At which share of Na replaced by Ag does the volume per atom of Na3CuI4 (P-43m) come to 38.2 Å³, within 0.3 Å³? The question is addressed by calculations with PBE, carried out in VASP 6.6.1. Because the runs were restricted to 0, 33.3, 66.7 and 100 %, intermediate settings are not considered here.

A first calculation is made at 66.7 % and gives 36.0 Å³. This is below the target, and a single run does not show in which direction to move, so a second run is made at 33.3 %. It gives 38.1 Å³. The result is close enough to the target value of 38.2 Å³, so the search ends after two runs.